A search over strain along [100] under uniaxial stress for a target mean nearest-neighbour distance in LaTaO4 (P2_1/c)

For LaTaO4 (P2_1/c), we look for the strain along [100] under uniaxial stress that gives a mean nearest-neighbour distance of 2.027 Å, accepting a deviation of 0.001 Å. The runs are done with VASP 6.6.1 at the PBEsol level. Keep in mind that calculations are possible at -1.5, -0.75, 0, +0.75 and +1.5 % and at no other settings.

The first run, at +0.75 %, gives 2.032 Å. Known from physics: stretching a crystal usually moves its atoms apart. With the current value too high, the search moves to 0 % and obtains 2.030 Å.

The last change helped but did not go far enough. Going on to -0.75 % gives 2.027 Å. The result is within the tolerance, which completes the search. In total we made three runs.

For reference, all runs are collected in the following table in the order they were carried out.

```
strain (%)  mean nearest-neighbour distance (Å)
0.75                                      2.032
0                                         2.030
-0.75                                     2.027
```